Finding the biaxial strain in the (0001) plane that gives SiO2 (P3_221) a chosen effective electron mass

Which biaxial strain in the (0001) plane gives SiO2 (P3_221) an effective electron mass of 0.75 mₑ within 0.01 mₑ? Runs with PBE in SIESTA 5.4.2 answer this. Geometries come from a relaxation with r2SCAN. Only the settings -1, -0.5, 0, +0.5 and +1 % are available for runs.

At −1 % the value is 0.71 mₑ. With the value from the extreme setting too low, the search moves inward to −0.5 %, which gives 0.73 mₑ. By a straight line through the last two runs, the target lies at about 0.00 %. Run at 0 %, the nearest available: 0.75 mₑ. That matches 0.75 mₑ within tolerance, and the search stops here, after three runs.

Each run above, listed in sequence:

| strain (%) | electron mass (mₑ) |
|---|---|
| −1 | 0.71 |
| −0.5 | 0.73 |
| 0 | 0.75 |